The task: among 11 crystals that contain gallium, find one with a minimum direct gap of 4.838 eV, within 0.100 eV. Each candidate is calculated in turn with HSE06@PBE in GPAW. The geometry was not relaxed here. That step used PBE beforehand. We already have the mean atomic mass for all candidates:

| candidate | structure | mean atomic mass (u) |
|---|---|---|
| GaAuS3 | C2/c | 72.6 |
| GaIn3O6 | Cm | 51.0 |
| Al2Ga2InAs5 | Cm | 68.3 |
| GaIn2BiS6 | R3 | 70.1 |
| Al2GaInP4 | P-42m | 45.3 |
| YAl2GaN4 | P3m1 | 33.6 |
| Al2GaBP4 | Cm | 32.3 |
| GaAlN2 | P4/mmm | 31.2 |
| Al5GaN6 | Cm | 24.1 |
| Al3Ga2In3N8 | P3m1 | 42.3 |
| GaSbO4 | P3_121 | 42.6 |

We can use a trend here. Earlier results for crystals that contain gallium show that the minimum direct gap is mostly smaller where the mean atomic mass is higher. This points to the next candidate.

First up: Al3Ga2In3N8, with a minimum direct gap of 1.511 eV. That is too low. So a crystal with a lower mean atomic mass comes next: Al5GaN6, whose mean atomic mass is 24.1 u. It gives 4.891 eV. With 4.891 eV, Al5GaN6 meets the target. In total, two runs were made.